Progress on finding a wanted mean nearest-neighbour distance among crystals that contain tin

This report follows a search among 13 crystals that contain tin. The target is a mean nearest-neighbour distance of 2.42 Å within 0.04 Å, and we calculate each candidate with LDA in CP2K 2026.2. We already know the mean atomic mass of all candidates, as the following table shows.

| candidate | structure | mean atomic mass (u) |
|---|---|---|
| SnF4 | I4/mmm | 38.9 |
| ZrSn3O8 | I-42m | 47.9 |
| SnSe | rock salt | 98.8 |
| Ge2SnTe3 | Cm | 107.8 |
| TiSn3TeSe3S4 | R3m | 74.7 |
| Ge2SnN4 | Imma | 45.7 |
| ZrSnO4 | P2_1/c | 45.7 |
| Sn2Se3S | C2/m | 84.4 |
| SnPbTe2 | Pmm2 | 145.3 |
| Sn2Pb3Te3S2 | Imm2 | 130.6 |
| SnPbSeC | P3m1 | 104.2 |
| ZnSnAsP | P3m1 | 72.5 |
| ZnSnO2 | Cm | 54.0 |

Earlier results for crystals that contain tin show that those with a higher mean atomic mass mostly have a larger mean nearest-neighbour distance, and this guides the choice.

1. The first candidate is ZnSnO2, and its mean nearest-neighbour distance comes out at 2.06 Å.
2. The last value lies below the target, so the next candidate needs a higher mean atomic mass. We choose Sn2Se3S (84.4 u), which gives 2.65 Å.
3. By linear estimate from the last two results, the target lies near a mean atomic mass of 72.5 u. The closest remaining candidate, ZnSnAsP at 72.5 u, gives 2.43 Å.

With this result the crystal matches 2.42 Å, and the search stops after three runs.